At what pressure does the lattice parameter b of Au2O3 (Fdd2) come to 12.90 Å, within 0.01 Å? The runs below, done with PET-OMat-S in UPET, answer this. Keep in mind that we can run it at 0, 2, 4 and 6 GPa, and at no other setting.

Starting at 0 GPa, the result was 12.96 Å.

Up to now the value is too high. It is known that pressure usually shortens the lattice parameters. Following that, the search moves on to 2 GPa, where the result is 12.93 Å.

The linear estimate from the two latest runs is about 4.0 GPa. At 4 GPa, the nearest setting available, the result was 12.90 Å.

This result is close enough to 12.90 Å, so no further runs are needed. The search took three runs in total.